# Which of the films that contain silicon has the required work function?

The task is to find, among 13 films that contain silicon, a crystal whose work function is 4.098 eV within 0.060 eV. Each candidate is calculated in turn with PBEsol, using the unnamed plane-wave code. The following table lists the mean nearest-neighbour distance of the candidates, as found in earlier calculations.

```
candidate         crystal structure                     film  mean nearest-neighbour distance (Å)
TiNbSi4(0001)                     –   9 Å, Ti at the surface                               2.5592
Ti2MoSi6(001)                  C222                   19.4 Å                               2.5368
HfPtSi2(010)                 Pmn2_1                    5.7 Å                               2.4798
ScZr3Hf4Si8(001)                  –  12 Å, Sc at the surface                               2.5439
ThFe2Si2(100)                I4/mmm                    4.0 Å                               2.3723
Ta10Si3Pb2(101)                   –  10 Å, Pb at the surface                               2.6002
ZrHfSi2(010)                 P2_1/m                    5.6 Å                               2.5268
CoAuSi2(100)                 Pmn2_1                    7.0 Å                               2.2700
Si5Ge4C(100)                   Imm2                    7.5 Å                               2.1781
Ni2SiGe(100)                      –   9 Å, Ge at the surface                               2.3287
Ti2SiGe(010)                      –   7 Å, Ge at the surface                               2.6133
PdPtSiGe(010)                Pmc2_1                    6.1 Å                               2.4204
TaAl2WSi2(010)                    –   8 Å, Al at the surface                               2.6216
```

In earlier results for films that contain silicon, those with a larger mean nearest-neighbour distance have mostly had a smaller work function, so we choose candidates with this in mind.

Take Ni2SiGe(100) first. Its calculated work function is 4.678 eV. The result is above the target. The next candidate should have a larger mean nearest-neighbour distance, and HfPtSi2(010), at 2.4798 Å, gives 4.512 eV. Since the value is too high, we choose Ta10Si3Pb2(101), with a larger mean nearest-neighbour distance of 2.6002 Å, and obtain 4.066 eV. So this is the crystal we were seeking, and no further candidates need be examined.